## Finding a crystal with a wanted Young's modulus among crystals that contain tantalum

This search goes through 15 crystals that contain tantalum to find one with a Young's modulus of 154.38 GPa, within 10.00 GPa. The Young's modulus is calculated with SevenNet-0 in SevenNet 0.13.0, one candidate at a time.

From earlier calculations we already know the volume per atom of each candidate. The table lists them.

| candidate | structure | volume per atom (Å³) |
|---|---|---|
| TiTaAl4 | Imma | 16.12 |
| HfTa2V4N7 | C2/m | 10.02 |
| TaNbCN | Pmm2 | 11.44 |
| Ta3Sb | Pm-3n | 18.63 |
| TaAl | P4/mmm | 16.68 |
| Cs2YTa2O8 | P4/mmm | 17.89 |
| TaNbC | P3m1 | 14.18 |
| TaAg4 | I4/m | 17.89 |
| HfTa2W4N7 | C2/m | 10.66 |
| TaNbCN | P3m1 | 11.24 |
| TaNbC2 | P4/mmm | 11.34 |
| TaAlPb2O6 | Fm-3m | 12.41 |
| Ta8Nb2B5 | C2/m | 14.97 |
| La3Y3TaNbO14 | P1 | 14.41 |
| TaMnAlRu | F-43m | 14.21 |

Earlier results for crystals that contain tantalum show that those with a larger volume per atom mostly have a lower Young's modulus. We can use this to guide the choice. First on the list is TaAlPb2O6, which gives a Young's modulus of 211.24 GPa. That is too high, so next is a crystal with a larger volume per atom: TaNbC, at 14.18 Å³. It gives 181.14 GPa. From the last two results, a linear estimate points to a volume per atom of roughly 15.75 Å³. We try TiTaAl4, whose volume per atom of 16.12 Å³ is nearest, and obtain 69.78 GPa. Using a straight line through the two latest results, the estimate is a volume per atom of about 14.65 Å³. Of the candidates left, La3Y3TaNbO14 (14.41 Å³) is closest, and its result is 161.53 GPa. Here we have found the crystal we wanted, after four runs.